Our goal is a transverse speed of sound of 1.6 km/s, within 0.1 km/s, and the candidates are 9 crystals of space group C2/m that contain platinum. Each is calculated separately with EAM using LAMMPS.

Earlier calculations give the mean nearest-neighbour distance of each candidate, and these values are listed in the table below.

| candidate | mean nearest-neighbour distance (Å) |
|---|---|
| TaPt5 | 2.7672 |
| Co2Ni4Pt3 | 2.5286 |
| Co2NiPt | 2.5108 |
| Co3Pt2 | 2.5488 |
| Co3Ni3Pt2 | 2.5419 |
| Fe4Co2NiPt | 2.5022 |
| AgAuPt2 | 2.7725 |
| Ni12PdPt2 | 2.4929 |
| Co2PdPt | 2.6137 |

Earlier results for crystals of space group C2/m that contain platinum show that those with a larger mean nearest-neighbour distance mostly have a lower transverse speed of sound. This trend guides the choice of which candidate to try next. Taking Co2NiPt first, we obtain 2.1 km/s. That result is too high, so a crystal with a larger mean nearest-neighbour distance comes next: Co2PdPt, whose mean nearest-neighbour distance is 2.6137 Å. It gives 2.2 km/s. With Co2PdPt, the value moved away from the target rather than toward it. This shows that the mean nearest-neighbour distance is not the only factor, and the search goes on. Because the last value is too high, the next candidate should have a larger mean nearest-neighbour distance. AgAuPt2, at 2.7725 Å, is chosen and yields 1.6 km/s. With that, the search is over, since this crystal matches the target within the tolerance after three runs.